At which thickness of a film with (10-10) faces does the band gap of ZnTe (wurtzite) come to 1.82 eV, within 0.03 eV? We answer this with PBE+D3(BJ) runs in VASP 6.6.1. We take structures that were relaxed beforehand with PBEsol, not with the method of these calculations. The setup allows runs at 3.7, 7.4, 11.1 and 14.8 Å and at no other settings.

At 14.8 Å the calculation returns 1.62 eV.

At the extreme setting tried first, the value is too low, so only one direction is open. The next run takes 7.4 Å and returns 1.81 eV.

The value is close enough to 1.82 eV, so the search closes after two runs.